**Which of the crystals of three elements has the wanted transverse speed of sound?**

Our goal is a transverse speed of sound of 2.321 km/s, within 0.100 km/s, among 14 crystals of three elements. We compute the transverse speed of sound of one candidate after another with PET-MAD-S 1.6 in UPET 0.3.1.

The table lists the mean atomic mass of each candidate, which we already know.

```
candidate,mean atomic mass (u)
Sc3HfN4 (Pm-3m),46.17
MgCd4S5 (I-4),63.42
SrSnSe2 (Fd-3m),91.07
In2AsP (P3m1),83.88
Al2SbAs (Pmn2_1),62.66
Si3PbC4 (Cm),42.44
SiGe18Pb (Pm),77.13
TiNbO4 (Pmn2_1),34.13
HfWSe4 (Pc),113.04
BaPtPb (P2_13),179.87
Ge3Sn3N8 (C2),49.01
Ti3VB4 (Pm),29.72
Zr3InN4 (Pm-3m),55.57
TiNbN2 (C2/m),42.20
```

The choice follows a trend seen in earlier results for crystals of three elements. Those with a higher mean atomic mass mostly have a lower transverse speed of sound.

The first candidate is SiGe18Pb. It gives 2.509 km/s. The value is too high. Next comes In2AsP, whose mean atomic mass of 83.88 u is higher, and it gives 2.319 km/s. The result lies within the tolerance of the target, which makes this the crystal we seek.